## Picking one of the crystals of space group P3m1 by its maximum zone-centre phonon frequency without LO shift

The question here is which of 15 crystals of space group P3m1 has a maximum zone-centre phonon frequency without LO shift of 181.9 cm⁻¹, within 20.0 cm⁻¹. The maximum zone-centre phonon frequency without LO shift is calculated with PET-OMat-S in UPET 0.3.1, one candidate at a time.

Here are the candidates with their mean atomic masses, which are known in advance:

\begin{tabular}{lr}
\hline
candidate & mean atomic mass (u) \\
\hline
B8Sb3As4N & 47.8 \\
Al3In3PN5 & 43.9 \\
MgPbSeS & 85.6 \\
AuBiTe2 & 165.3 \\
CaZnCd2O4 & 49.3 \\
TiSnPb3C3 & 103.0 \\
Fe3Ni2Rh & 64.6 \\
In2Pd2Bi & 130.3 \\
CdCo2O3 & 46.4 \\
HgSnN2 & 86.8 \\
Mg3Hg3Te5Se & 116.0 \\
GaAlAs2 & 61.6 \\
SiGe2Pb & 95.1 \\
NiPd2RuSi2 & 71.5 \\
Ca2SbCl & 59.3 \\
\hline
\end{tabular}

What helps here is that, for crystals of space group P3m1, earlier results show a higher mean atomic mass mostly going with a lower maximum zone-centre phonon frequency without LO shift. I picked candidates on that basis.

Starting with Al3In3PN5, the result was 710.7 cm⁻¹.

That is too high, so the next candidate has a higher mean atomic mass: Mg3Hg3Te5Se, with 116.0 u. It gave 252.7 cm⁻¹.

A straight line through the last two results puts the target at a mean atomic mass of about 127.1 u. Of the candidates left, In2Pd2Bi comes nearest, at 130.3 u, and it gave 175.7 cm⁻¹.

Since that is close enough to 181.9 cm⁻¹, this crystal is the one the search was meant to find, and the search ends after three runs.